Which pressure gives Ca2SiO4 (I4/mmm) a lattice parameter c of 11.35 Å, within 0.01 Å? Runs with PBEsol in VASP 6.6.1 are used to find it. Runs are available only at 0, 4, 8 and 16 GPa.

The first run, at 0 GPa, gives 11.60 Å. So far the result is too high. Because pressure usually shortens the lattice parameters, the search moved to 8 GPa. That run gave 11.46 Å. A straight line through the last two runs reaches the target at about 14.3 GPa. The nearest available setting is 16 GPa. It gives 11.35 Å. This is within the tolerance of the target, so the search stops.

The table below lists all runs described above, in the order in which they were made.

\begin{tabular}{lr}
\hline
pressure (GPa) & c (Å) \\
\hline
0 & 11.60 \\
8 & 11.46 \\
16 & 11.35 \\
\hline
\end{tabular}